### Lattice parameter c of AlBN2 (P3m1) as a function of share of Al replaced by Sc

The aim is to find the share of Al replaced by Sc at which the lattice parameter c of AlBN2 (P3m1) equals 4.7340 Å to within 0.0200 Å. Calculations were performed with vdW-DF3-opt2 in Quantum ESPRESSO 7.5. The computed settings are restricted to 0, 33.3, 66.7 and 100 %.

The first run, at 66.7 %, gives 4.8474 Å. Too high. With only one run, the direction is unknown, so 100 % was tried next. The result is 4.9788 Å. The last two results, connected by a straight line, meet the target at about 38 %. At 33.3 %, the closest available setting, the result is 4.7318 Å. This value lies within the tolerance of the target, and the search stops here.